**Target density of Al2O3 (R-3c) reached through the biaxial strain in the (0001) plane**

The aim is a density of 4.06 g/cm³ for Al2O3 (R-3c), within 0.01 g/cm³. The biaxial strain in the (0001) plane required is searched for with r2SCAN+D3(BJ) in the unnamed code. Calculations are available for -1.5, -0.75, 0, +0.75 and +1.5 % only.

The search is started at 0 %, which gives 4.02 g/cm³.
The result is too low, and stretching a crystal usually lowers its density. The next setting is therefore -0.75 %, for which 4.07 g/cm³ is obtained.
This result lies within the tolerance, so no further runs are made.